# Screening crystals of three elements for a set value of band gap

Candidates from a set of 10 crystals of three elements are calculated in turn, with r2SCAN+D3(BJ)-ATM in the unnamed plane-wave code, until one has a band gap within 0.100 eV of 1.043 eV.

Values of the mean nearest-neighbour distance from earlier calculations are given below for all candidates.

| candidate | structure | mean nearest-neighbour distance (Å) |
|---|---|---|
| LaTaO4 | P2/c | 2.0008 |
| Nb4CN3 | P3m1 | 2.1922 |
| GaInTe2 | P-6m2 | 2.6822 |
| Hf3SnSe8 | P-3m1 | 2.6791 |
| AlInO3 | R3c | 1.9257 |
| TiSi3O8 | Cmmm | 1.7863 |
| GeBiTe3 | P-31m | 2.6705 |
| Zn4Te3S | Pmm2 | 2.4860 |
| Al2GaP3 | P3m1 | 2.3596 |
| Zn4TeSe3 | P3m1 | 2.4659 |

Among crystals of three elements, a larger mean nearest-neighbour distance has mostly gone with a smaller band gap in earlier results. The choice of candidates follows this. The calculation for AlInO3, the first candidate, yields 3.166 eV. Since the value is too high, the search moves to a larger mean nearest-neighbour distance. Zn4TeSe3, with 2.4659 Å, gives 1.078 eV. The result matches the target of 1.043 eV within the tolerance. This crystal is the one looked for.